Among 13 crystals that contain gallium, one is sought whose formation energy is -0.9479 eV/atom, within 0.0500 eV/atom. Each candidate is calculated in turn, using PBEsol in VASP. The candidates and their known values of mean atomic mass are shown below.

```
candidate           mean atomic mass (u)
GaN (R3m)                          41.87
Ga2In6SbAs7 (Amm2)                 92.16
GaAu2 (P6_3/mmc)                  154.55
Sc2GaN3 (Cmc2_1)                   33.61
YSc2GaN4 (Cmmm)                    38.07
LiTaGaS4 (Imma)                    55.12
Al2Ga3BN6 (P3m1)                   29.83
AlGaCu (Fmmm)                      53.42
AlGa2InSbAs3 (Cm)                  78.47
Ga2InBi3 (P-3m1)                  146.87
La2GaNi2As (Imm2)                  89.98
AlGa2BAs4 (Pm)                     59.62
Ga3SbN4 (P-43m)                    48.37
```

Among crystals that contain gallium, the mean atomic mass and the formation energy mostly rise together. So a higher mean atomic mass points to a higher formation energy. This guides the next choice.

1. YSc2GaN4 is the first candidate. Its formation energy is -1.4768 eV/atom.
2. This lies below the target. A crystal with a higher mean atomic mass is tried next: AlGa2InSbAs3, at 78.47 u. The result is -0.2139 eV/atom.
3. On a straight line through the last two points, the target lies at a mean atomic mass of about 54.99 u. LiTaGaS4, with 55.12 u, is nearest among those left. Its result is -0.9311 eV/atom.

This crystal fits. Three runs were made in all.